We look for a crystal with a mean nearest-neighbour distance of 1.92 Å, allowing 0.03 Å. There are 8 candidates, all crystals that contain silicon. The calculations use MACE-MPA-0 in MACE 0.3.16, one candidate at a time.

Each candidate's mean atomic mass is known in advance. It is given below.

| candidate | structure | mean atomic mass (u) |
|---|---|---|
| Si3Ge5 | Cm | 56 |
| ZrSi2SnSO7 | Cm | 34 |
| Ni2Ru5Si2Ge2 | P3m1 | 75 |
| Si5Sn2Pb | Cm | 73 |
| Ti7NiSi8 | Pm | 39 |
| HfSi3O8 | C2/m | 33 |
| Si4GePbN8 | Pm | 36 |
| Si2Sn | P-3m1 | 58 |

The rule for crystals that contain silicon is simple. A higher mean atomic mass mostly comes with a larger mean nearest-neighbour distance. So mean atomic mass guides the search. We begin with ZrSi2SnSO7 and get 1.75 Å. The result is below the target. We pick a crystal with a higher mean atomic mass. This is Ti7NiSi8, at 39 u. It gives 2.44 Å. The last two results give a straight line. The target lies at a mean atomic mass of about 35 u. Of the candidates left, Si4GePbN8 is closest (36 u). It gives 1.78 Å. Step back over the results. The rule and the values so far bound the mean atomic mass from 36 u to 39 u. No untried candidate fits inside these bounds. Best value reached: 1.78 Å, for Si4GePbN8. Runs made in total: three runs.